# Searching among crystals of space group Pmmm for a chosen formation energy

Calculations with MACE-MPA-0 in MACE 0.3.16 are made one candidate at a time, to find which of 9 crystals of space group Pmmm has a formation energy of -2.149 eV/atom, within 0.100 eV/atom.

Previous calculations supply the mean nearest-neighbour distance for all of the candidates, collected here.

```
candidate   mean nearest-neighbour distance (Å)
Al6Cu5Ir                                   2.58
TaSbO5                                     1.96
Ba2Hf2SO5                                  2.29
MnCoPdPt                                   2.69
BaSrZrNbO6                                 2.24
ReW6Mo                                     2.58
HfIrRu2O8                                  2.01
MnFeNiPd                                   2.63
FeNi2                                      2.49
```

Guided by earlier results for crystals of space group Pmmm, the search relies on the finding that those with a larger mean nearest-neighbour distance mostly show a higher formation energy. The first candidate is HfIrRu2O8, and its formation energy comes out as -1.637 eV/atom. Too high, then. Next is TaSbO5, whose mean nearest-neighbour distance of 1.96 Å is smaller, and it yields -2.183 eV/atom. That matches the target of -2.149 eV/atom, so this crystal is the one sought.